The task is to find the biaxial strain in the (110) plane at which GaAl3N4 (P-4m2) has a band gap of 4.38 eV, within 0.01 eV. Each trial is a TASK calculation in GPAW. Before these calculations were made, each structure was relaxed using r2SCAN. Only the settings -3.6, -2.4, -1.2 and 0 % can be computed. Intermediate values are not available.

We begin at 0 % and obtain 4.54 eV. The opening run, at an extreme setting, gave too high a value. That leaves settings on a single side. Next is -1.2 %, with a result of 4.46 eV. A straight line through the last two runs reaches the target at about -2.4 %. The nearest available setting is -2.4 %, which gives 4.38 eV. This lies within the tolerance, so we are finished after three runs.